Selecting among crystals of two elements by density

One candidate at a time, revPBE+D4 calculations in the unnamed plane-wave code give the density of 15 crystals of two elements, until one reaches 7.33 g/cm³ within 0.10 g/cm³. The known mean atomic mass of the candidates is as follows.

| candidate | structure | mean atomic mass (u) |
|---|---|---|
| TiCo | CsCl type | 53.40 |
| InPd | CsCl type | 110.62 |
| GaAs | zinc blende | 72.32 |
| CdTe | rock salt | 120.00 |
| CdS | wurtzite | 72.23 |
| HgTe | zinc blende | 164.09 |
| CdS | zinc blende | 72.23 |
| ZnO | wurtzite | 40.69 |
| BN | wurtzite | 12.41 |
| SnO2 | fluorite | 50.24 |
| GaN | zinc blende | 41.87 |
| MoSe2 | P6_3/mmc | 84.63 |
| TiC | rock salt | 29.94 |
| NiO | rock salt | 37.35 |
| SrO | rock salt | 51.81 |

In crystals of two elements, the density is mostly higher when the mean atomic mass is higher, as earlier results show. The search uses this trend to pick candidates.

The first run, for GaAs, yields a density of 5.36 g/cm³. The result lies below the target. Next is CdTe, whose mean atomic mass of 120.00 u is higher, and the calculation gives 7.31 g/cm³. The value meets the target 7.33 g/cm³ within the tolerance, so this crystal is the result of the search.